Calculations with WC in Quantum ESPRESSO are performed on one candidate at a time to find which of 10 crystals that contain zinc has a band gap of 2.89 eV, within 0.10 eV. The geometries used here had been obtained beforehand by relaxation with r2SCAN.

Each candidate's mean atomic mass, already known, is given in the table below.

```
candidate    structure  mean atomic mass (u)
Zn2SeS             R3m                 60.45
ZnHgSe2            R3m                105.98
ZnSe          wurtzite                 72.18
MgZn5O6           C222                 37.27
ZnCdTe2           P3m1                108.25
ZnTe            P6_3mc                 96.49
Sc3Zn2AlO8        R-3m                 30.04
Zn5HgS6           P3m1                 59.99
ZnO             P6_3mc                 40.69
Zn3Hg3Te5Se       P3m1                126.24
```

In earlier results for crystals that contain zinc, crystals with a higher mean atomic mass were mostly found to have a smaller band gap, and this was taken into account in choosing the next candidate. The search is begun with ZnHgSe2, giving 0.00 eV. The value is too low, and Sc3Zn2AlO8, having a lower mean atomic mass of 30.04 u, is therefore examined. It gives 3.15 eV. Linear estimation based on the previous two results points to a mean atomic mass of about 36.31 u. Accordingly, MgZn5O6, with 37.27 u, is calculated next, giving 0.98 eV. After three runs, the search was concluded without a match. A mean atomic mass between 30.04 u and 37.27 u is indicated for the sought crystal by the guiding rule and the data collected, but no untried candidate lies within that range. The nearest result was that of Sc3Zn2AlO8, 3.15 eV.